At which strain along [111] under uniaxial stress does the mean nearest-neighbour distance of Cs2RbInF6 (Fm-3m) reach 2.3526 Å, within 0.0020 Å? Calculations with PBEsol in the unnamed code should answer this. Only a fixed set of settings can be run here: -4.5, -3, -1.5 and 0 %.

A first run at -1.5 % comes out at 2.3743 Å. So far the result is too high. We know that stretching a crystal usually moves its atoms apart. That points to -4.5 %, which gives 2.3517 Å. This meets the target, and we stop. If exactly 2.3526 Å is wanted, interpolation between runs points to about -4.38 %.